We look for a crystal with a formation energy of -0.5307 eV/atom, give or take 0.0400 eV/atom, among 9 crystals that contain gallium. The calculations use r2SCAN in the unnamed plane-wave code and are done for one candidate at a time. The table below lists the mean nearest-neighbour distance for each candidate, taken from earlier calculations.

\begin{tabular}{lr}
\hline
candidate & mean nearest-neighbour distance (Å) \\
\hline
Ga3BP3N (Cm) & 1.993 \\
ScAl3Ga2N6 (P3m1) & 1.918 \\
LiGa2Ge (Heusler) & 2.841 \\
Na2Ga (I4/mcm) & 3.015 \\
GaAg2BSe2S2 (C2) & 2.179 \\
GaRu3Ge2 (P6\_3/mmc) & 2.562 \\
Al2GaInSbAs3 (Cm) & 2.500 \\
Ga2CdS4 (I-4) & 2.322 \\
Al3Ga3Sb2As4 (Cm) & 2.488 \\
\hline
\end{tabular}

For crystals that contain gallium, earlier results suggest that the formation energy tends to be higher when the mean nearest-neighbour distance is larger. We let this guide the search.

We start with GaRu3Ge2. The calculation gives 0.0233 eV/atom.

Too high. We therefore choose Ga3BP3N, whose mean nearest-neighbour distance is smaller (1.993 Å), and find -0.2637 eV/atom.

Since the value is too high, we look for a smaller mean nearest-neighbour distance. ScAl3Ga2N6, at 1.918 Å, gives -1.2958 eV/atom.

The last step is to compare the remaining candidates with the range the search now calls for. By the search rule and the results so far, a mean nearest-neighbour distance between 1.918 Å and 1.993 Å is needed to reach -0.5307 eV/atom. None of the untried candidates has one. With three runs made in total, the search ends, and the closest result belongs to Ga3BP3N, with -0.2637 eV/atom.